Setting the lattice parameter c of HfGeO3 (Amm2) by pressure

We want the pressure at which HfGeO3 (Amm2) has a lattice parameter c of 6.024 Å, give or take 0.010 Å. I used PBE in GPAW to find it. The runs are limited to 0, 3, 6 and 9 GPa.

Starting at 0 GPa, I got 6.086 Å. The current value is too high. The relevant fact here is that pressure usually shortens the lattice parameters. Following it, the next setting is 3 GPa. That run gives 6.018 Å. That result meets the target within the tolerance. No further runs are needed. An interpolation between the runs places exactly 6.024 Å near 2.74 GPa.